Aim of this series: pick out, from 12 crystals that contain molybdenum, a crystal with a c-axis Drude plasma energy of 2.67 eV within 0.20 eV, calculating one candidate at a time with r2SCAN in the unnamed code.

For each candidate the volume per atom had been calculated before. The table gives these values.

| candidate | structure | volume per atom (Å³) |
|---|---|---|
| TaW2Mo | P4mm | 16.269 |
| NbMo2 | I4/mmm | 16.359 |
| MoSiC2 | R3m | 11.605 |
| VMoC2 | R-3m | 9.639 |
| CuRuMo2 | P4mm | 14.195 |
| TaMoC2 | P-6m2 | 10.889 |
| NbMo | P4/nmm | 16.702 |
| WMoC | I-4m2 | 12.300 |
| Nb2Mo3 | R-3m | 16.502 |
| Ti2Mo2SiGe | P4mm | 15.693 |
| HfMoC | P3m1 | 14.084 |
| TiMoN | I4_1md | 11.967 |

The next candidate was chosen using earlier results for crystals that contain molybdenum, in which a larger volume per atom mostly came with a higher c-axis Drude plasma energy.

The search began with Ti2Mo2SiGe. Result: 2.97 eV. To bring the value down toward the target, a smaller volume per atom was tried: CuRuMo2, at 14.195 Å³, which gave 4.22 eV. The run on CuRuMo2 did not follow the rule of thumb and took the result away from the target. Other factors besides the volume per atom were at work. The search went on. Since the value was too high, the next candidate needed a smaller volume per atom. WMoC, at 12.300 Å³, was run and gave 4.24 eV. Contrary to the guide, WMoC gave a result further from the target, which showed that the volume per atom was not all that counted. Search continued. Since the value was too high, the next candidate needed a smaller volume per atom. TaMoC2, at 10.889 Å³, was run and gave 2.68 eV. The run on TaMoC2 gave 2.68 eV, which met the target of 2.67 eV. Search complete after four runs.